**How the pressure controls the minimum direct gap of H2C9S2I2N2 (P-1)**

Our question concerns H2C9S2I2N2 (P-1): what pressure brings its minimum direct gap to 1.13 eV, give or take 0.02 eV? To find out, we run LDA calculations in CP2K 2026.2. Before these calculations, all structures were relaxed with a different method, r2SCAN+rVV10. Keep in mind that runs are available only at 0, 2, 4 and 6 GPa, so the answer has to be one of these values.

As a starting point we take 0 GPa, and the result is 1.39 eV.
Since the first run already sat at an end of the range and came out too high, the search can only move the other way. 2 GPa gives 1.24 eV.
The linear estimate based on the last two runs is about 3.5 GPa. Since 4 GPa is the nearest setting we have, we run there and find 1.13 eV.
Since the value now falls within the tolerance, no further runs are needed, and the search finishes after three runs.